Question: at which biaxial strain in the (10-10) plane does the volume per atom of MgZnSi2O6 (R3) reach 9.135 Å³, within 0.010 Å³? We answer this with PBEsol calculations in VASP. Runs can be done at 0, +0.5, +1 and +1.5 % and nowhere else. Any answer has to come from one of these settings.

The first run, at 0 %, gives 8.937 Å³. The search stands at a value that is too low. It is known that stretching a crystal usually gives it more volume. Following that, the next setting is +0.5 %. It gives 9.002 Å³. The last two runs suggest, by a straight line, a setting of about +1.52 %. The closest we can use is +1.5 %. It gives 9.133 Å³. This matches 9.135 Å³ within the tolerance. No further runs are needed.